### Which strain along [0001] under uniaxial stress gives GaAlP2 (P3m1) the wanted density

Runs with MACE-MPA-0 in MACE were used to locate the strain along [0001] under uniaxial stress at which the density of GaAlP2 (P3m1) equals 3.12 g/cm³ to within 0.01 g/cm³. The set of possible settings is fixed: -1.5, 0, +1.5 and +3 %.

At +3 %, the first calculation gives 3.09 g/cm³. So far the value is too low. The next setting follows from the fact that stretching a crystal usually lowers its density, which points to 0 %. Its result is 3.15 g/cm³.

The straight line through the two most recent points crosses the target at about +1.5 %. Running at +1.5 %, the nearest option, gives 3.12 g/cm³. That meets the target within the tolerance, and the search ends there.

The table below lists every run from the steps above in chronological order.

| strain (%) | density (g/cm³) |
|---|---|
| 3 | 3.09 |
| 0 | 3.15 |
| 1.5 | 3.12 |